# Picking a crystal by its work function among films that contain carbon

Take 12 films that contain carbon. We're looking for a work function of 4.033 eV, to within 0.050 eV. We compute one candidate at a time, with PBEsol in Quantum ESPRESSO 7.5.

The table below shows the mean nearest-neighbour distance for each candidate. We have these from earlier calculations.

| candidate | crystal structure | film | mean nearest-neighbour distance (Å) |
|---|---|---|---|
| MoC(10-10) | NiAs type | 5.0 Å | 2.0895 |
| Ta3Nb2C5(001) | – | 11 Å, Nb at the surface | 2.1726 |
| Zr2CS(11-20) | P6_3/mmc | 8.5 Å | 2.3166 |
| Hf2CN(110) | P4/mmm | 4.5 Å | 2.2083 |
| Nb2CN(11-20) | P-6m2 | 8.9 Å | 2.1378 |
| Ti2NbW3C6(010) | C2/m | 4.6 Å | 2.0890 |
| Hf4CN2(100) | I-4m2 | 4.5 Å | 2.2114 |
| W2C(001) | Pbcn | 7.8 Å | 2.0752 |
| Hf2TiMoC4(010) | C2/m | 4.7 Å | 2.1258 |
| YNi2B2C(100) | I4/mmm | 5.3 Å | 1.8199 |
| Hf4Al2CN(11-20) | P-3m1 | 8.0 Å | 2.3065 |
| ZrNbCN(110) | P4/mmm | 9.0 Å | 2.1548 |

Earlier results for films that contain carbon show a pattern. Those with a larger mean nearest-neighbour distance mostly have a smaller work function. We use that to pick the next candidate.

Let's begin with Ta3Nb2C5(001). We get 3.702 eV. Below target. Next is MoC(10-10), whose mean nearest-neighbour distance is smaller, at 2.0895 Å. We get 4.630 eV. Draw a straight line through the last two results. Target at a mean nearest-neighbour distance of about 2.1430 Å. So we take Nb2CN(11-20), whose mean nearest-neighbour distance is 2.1378 Å. That gives 4.029 eV. That is close enough to 4.033 eV. We are done after three runs.